Which strain along [100] under uniaxial stress gives Ba2ZrTaO6 (P4/mmm) the wanted uniaxial stress

The target is a uniaxial stress of 3.151 GPa for Ba2ZrTaO6 (P4/mmm), with a tolerance of 0.600 GPa. The setting varied is strain along [100] under uniaxial stress. Each run is a PBEsol calculation in SIESTA. No setting other than -2, -1, +1 and +2 % is open for a run.

First run: -7.092 GPa at -2 %.

The last result was too low. The choice of the next setting follows from the fact that more stretching needs more tensile stress. That setting is -1 %. It yields -3.413 GPa.

A straight line through the last two runs reaches the target at about +0.8 %. The nearest available setting is +1 %. It gives 3.010 GPa.

The search ends here, after three runs. The result is within the tolerance.